Finding a target band gap within crystals that contain sodium

I look among 12 crystals that contain sodium for one with a band gap of 4.4 eV within 0.1 eV, calculating each candidate in turn with SCAN in GPAW 26.7.0. I used structures that had been relaxed beforehand with PBEsol.

Each candidate's mean atomic mass is known beforehand and appears below.

| candidate | structure | mean atomic mass (u) |
|---|---|---|
| NaSnAs | P6_3mc | 72 |
| Na2HF | P4/mmm | 16 |
| Na3SbS4 | I-43m | 40 |
| NaH | rock salt | 12 |
| Na2TaNbO6 | Fm-3m | 42 |
| NaLiTa2O6 | R3 | 49 |
| Na2Li2VInO6 | Cm | 27 |
| Rb2NaAuO | P4/mmm | 81 |
| NaInSe2 | I4/mcm | 74 |
| NaLiBi2O6 | R3 | 54 |
| NaFeAs | P4/nmm | 51 |
| NaLaZn2Cd2P4 | Pm | 64 |

Among crystals that contain sodium, those with a higher mean atomic mass have mostly shown a smaller band gap in earlier results. I relied on this when selecting candidates.

1. I start with NaInSe2, whose band gap comes out at 1.8 eV.
2. Too low, so next comes Na3SbS4 with a lower mean atomic mass of 40 u, giving 2.2 eV.
3. The result is too low. I move to a lower mean atomic mass and try NaH (12 u), which gives 4.4 eV.

NaH meets the target with 4.4 eV, after three runs.